To find the pressure at which the minimum direct gap of KLuS2 (R-3m) comes to 2.89 eV within 0.01 eV, we ran PBEsol calculations in SIESTA 5.4.2. Only the settings 0, 0.5, 1 and 2 GPa were available for the runs.

The search began at 1 GPa. The result was 2.86 eV. The value fell short of the target. To find the direction, we added a run at 0.5 GPa and obtained 2.89 eV. With 2.89 eV at 0.5 GPa, the 2.89 eV target was reached in two runs.